Calculations with GFN1-xTB in tblite are used to find a strain along [100] under uniaxial stress for Al3InAs2P2 (Pmm2). At that setting, the mean nearest-neighbour distance should equal 2.4106 Å within 0.0005 Å. Runs are possible at -1.6, -0.8, 0, +0.8 and +1.6 %, and at no other setting.

At 0 %, the starting point, the value is 2.4118 Å.

So far the result is too high. It is known that stretching a crystal usually moves its atoms apart. The search therefore moves to -1.6 %. The value there is 2.4067 Å.

The results at -1.6 % and 0 % bracket the target. We choose -0.8 %, which lies between them. The value is 2.4093 Å.

The target of 2.4106 Å falls between the results of -0.8 % and 0 %, which are adjacent settings. Both miss the tolerance. We therefore report 0 % as the closest, with 2.4118 Å. A linear estimate gives about -0.38 % for the target.